## Finding the biaxial strain in the (100) plane that gives InCo2Sb (C2/m) a set density of states near the Fermi level

For InCo2Sb (C2/m), we search for the biaxial strain in the (100) plane that brings the density of states near the Fermi level to 1.108 states/eV per atom. A result within 0.020 states/eV per atom counts as a match. The method is vdW-DF-C09, and the program is SIESTA 5.4.2. The relaxation of the structures was done beforehand, with PBEsol. Only the following settings are possible for the runs: -4.5, -3, -1.5 and 0 %.

The first run is at 0 %. It gives 0.769 states/eV per atom. The search started at one end of the range, and the result was too low. That leaves only the settings on one side. I chose -3 % for the next run. The result was 0.885 states/eV per atom. The result moved toward the target but fell short. We take a further step, to -4.5 %, and get 1.102 states/eV per atom. The run at -4.5 % gives 1.102 states/eV per atom. This meets the target of 1.108 states/eV per atom. It took three runs in total.

Here are all the runs, from first to last.

| strain (%) | DOS within 0.2 eV of the Fermi level (states/eV per atom) |
|---|---|
| 0 | 0.769 |
| -3 | 0.885 |
| -4.5 | 1.102 |